We want the biaxial strain in the (010) plane that brings the mean nearest-neighbour distance of MgSiN2 (Pna2_1) to 1.830 Å, to within 0.001 Å. Calculations with PET-OMat-S in UPET 0.3.1 are used to find it. The available settings are -1.2, 0, +1.2 and +2.4 %. Calculations at any other setting cannot be requested.

A first run at 0 % yields 1.835 Å.

The current value is too high. Since stretching a crystal usually moves its atoms apart, the next setting has to lie on the side that corrects this, which is -1.2 %. It gives 1.830 Å.

The result is within the tolerance, which ends the search.